We look for the pressure that brings the lattice parameter c of SrCaSi (Pnma) to 8.614 Å, within 0.020 Å, using r2SCAN calculations in the unnamed code. Runs are possible only at the following settings: 0, 2, 4 and 8 GPa.

Starting at 0 GPa, the result is 9.095 Å.

4 GPa is chosen next, because the value is too high and pressure usually shortens the lattice parameters. It gives 8.820 Å.

Drawing a straight line through the last two results puts the target near 7.0 GPa. The run at 8 GPa, the nearest setting, gives 8.620 Å.

The target 8.614 Å is met within the tolerance, and the search ends.